**Setting pressure for a target mean nearest-neighbour distance in BaCl2 (fluorite)**

This entry seeks the pressure at which BaCl2 (fluorite) has a mean nearest-neighbour distance of 3.17 Å. A deviation of 0.01 Å is accepted. The runs use PET-MAD-S 1.6 in UPET 0.3.1. Each run must use one of the settings 0, 2, 4 and 6 GPa.

Run one is at 2 GPa. It gives 3.12 Å. It is known that pressure usually brings the atoms closer together. The value reached so far is too low. The next run therefore uses 0 GPa. Its result is 3.18 Å. The result matches the target of 3.17 Å within the tolerance. The search stops after two runs.